**Screening crystals that contain cadmium for a target mean nearest-neighbour distance**

The goal is a mean nearest-neighbour distance of 2.9653 Å, within 0.0200 Å, among 15 crystals that contain cadmium. The candidates are calculated one by one with LDA in GPAW.

We already have the mean atomic mass for all candidates, and it is listed here.

```json
[
  {"candidate": "CdAg", "structure": "Fd-3m", "mean atomic mass (u)": 110.1},
  {"candidate": "CdZnS2", "structure": "R3m", "mean atomic mass (u)": 60.5},
  {"candidate": "ZnCd2SeS2", "structure": "Cm", "mean atomic mass (u)": 72.2},
  {"candidate": "Cd2SeS", "structure": "R-3m", "mean atomic mass (u)": 84.0},
  {"candidate": "Nb6InCd", "structure": "Pm-3", "mean atomic mass (u)": 98.1},
  {"candidate": "BaCdFeH6", "structure": "F-43m", "mean atomic mass (u)": 34.6},
  {"candidate": "Cd2AgAu", "structure": "Heusler", "mean atomic mass (u)": 132.4},
  {"candidate": "CdZnS2", "structure": "P-4m2", "mean atomic mass (u)": 60.5},
  {"candidate": "Cd2TeSe", "structure": "R-3m", "mean atomic mass (u)": 107.8},
  {"candidate": "Zn2CdTe2Se", "structure": "I-4m2", "mean atomic mass (u)": 96.2},
  {"candidate": "Cd4Te3S", "structure": "P-43m", "mean atomic mass (u)": 108.1},
  {"candidate": "CdCu2SnSe2S2", "structure": "Fmm2", "mean atomic mass (u)": 72.5},
  {"candidate": "CdSnPbCl6", "structure": "P312", "mean atomic mass (u)": 72.3},
  {"candidate": "Mg2CdS3", "structure": "I-4m2", "mean atomic mass (u)": 42.9},
  {"candidate": "CaCdSn", "structure": "P-62m", "mean atomic mass (u)": 90.4}
]
```

Earlier results for crystals that contain cadmium show that those with a higher mean atomic mass mostly have a larger mean nearest-neighbour distance, and this guides which candidate to try next.

Starting with Mg2CdS3, the mean nearest-neighbour distance is 2.4310 Å. Because the result is too low, we choose CaCdSn next, whose mean atomic mass of 90.4 u is higher. Its value is 2.9661 Å. Since the result agrees with the target value, 2.9653 Å, within the tolerance, this is the crystal we wanted.